We have 12 crystals that contain magnesium and want one with a density of 6.14 g/cm³, give or take 0.10 g/cm³. The density is calculated with LDA, using VASP, for one crystal at a time.

To guide the search we use the mean atomic mass, already known for each candidate and listed below.

```
candidate,mean atomic mass (u)
Mg3SiO (Pm-3m),23.4
MgO (zinc blende),20.2
MgO (WC type),20.2
BaMgPF (P4/nmm),52.9
Y3Mg (P-6m2),72.8
LiMg (CsCl type),15.6
SrMg (WC type),56.0
MgSc2Se4 (spinel),61.4
La3Mg (I4/mmm),110.3
MgRe3 (Fm-3m),145.7
Mg2C (antifluorite),20.2
SrMg3 (P-6m2),40.1
```

Among crystals that contain magnesium, a higher mean atomic mass has mostly gone with a higher density in earlier results. This tells us where to look first.

The first candidate is Mg3SiO, and its density comes out as 2.74 g/cm³. To bring the result up, we pick a crystal with a higher mean atomic mass, namely SrMg at 56.0 u. The calculation gives 2.56 g/cm³. The result for SrMg moved away from the target, against the rule of thumb. So mean atomic mass is not all that counts, and we carry on with the search. We fell short, so next comes La3Mg, whose mean atomic mass of 110.3 u is higher. Its result is 6.14 g/cm³. This crystal is the one we were looking for, since its result lies within the tolerance of the target.